### Finding the biaxial strain in the (010) plane that gives WAs2 (C2/m) a chosen volume per atom

Which biaxial strain in the (010) plane gives WAs2 (C2/m) a volume per atom of 16.85 Å³? A deviation of up to 0.02 Å³ is accepted. The volume per atom is calculated with PBE in the unnamed plane-wave code. The available settings are -2.4, -1.6, -0.8 and 0 %. No others can be computed.

Start at 0 %. This gives 17.30 Å³.

Current value: too high. Because stretching a crystal usually gives it more volume, we move to -1.6 %. Result: 16.98 Å³.

The linear estimate from the last two runs is about -2.25 %. We take -2.4 %, the nearest available, and obtain 16.84 Å³.

This meets the target, 16.85 Å³, within the tolerance. The search took three runs.

Below is every run so far, listed in order of execution.

| strain (%) | volume per atom (Å³) |
|---|---|
| 0 | 17.30 |
| -1.6 | 16.98 |
| -2.4 | 16.84 |